Sought: the biaxial strain in the (0001) plane at which Mo2Te2SeS (P3m1) has an in-plane stress of -4.340 GPa, within 0.400 GPa. Calculations with r2SCAN+rVV10 in VASP. The available settings are limited to -2, -1, +1 and +2 %.

First run at +1 % gives 1.935 GPa.

As more stretching needs more tensile stress, a value that is too high points to -1 %. That run gives -2.068 GPa.

The last two runs, joined by a straight line, put the target near -2.1 %. At -2 %, the closest setting available: -4.326 GPa.

The search is complete after three runs, as this result lies within tolerance.

Below are all runs, in the order they were made.

```
strain (%)  in-plane stress (GPa)
1                           1.935
-1                         -2.068
-2                         -4.326
```